**Setting the transverse strain of ZnO (zinc blende) through the strain along [110] under uniaxial stress**

For ZnO (zinc blende), I look for the strain along [110] under uniaxial stress at which the transverse strain comes to 0.5 %, within 0.1 %, using PBEsol in Quantum ESPRESSO. The available runs cover -2.4, -1.2, +1.2 and +2.4 %, with nothing in between.

The first run, at +1.2 %, gives -0.5 %. So far the value comes out too low. I choose -2.4 % next because a crystal that is stretched in one direction usually shrinks across it, and it gives 0.9 %. Going by a straight line through the last two points, the target lies at about -1.4 %. So I take -1.2 %, the nearest setting, which gives 0.4 %. With 0.4 % at -1.2 %, the target is met after three runs.